**Dependence of the band gap of YScAlN3 (P3m1) on biaxial strain in the (0001) plane**

This entry determines the biaxial strain in the (0001) plane at which the band gap of YScAlN3 (P3m1) reaches 0.70 eV, within 0.01 eV, using r2SCAN calculations in GPAW 26.7.0. Runs exist for -3, -2, -1 and 0 % only.

At −3 %, the starting point, the result is 0.66 eV.

Too low a value at the very first setting, which lies at one end of the range, leaves settings on one side only. Of these, −2 % is tried next and gives 0.70 eV. The search is complete after two runs, since the result lies within the tolerance.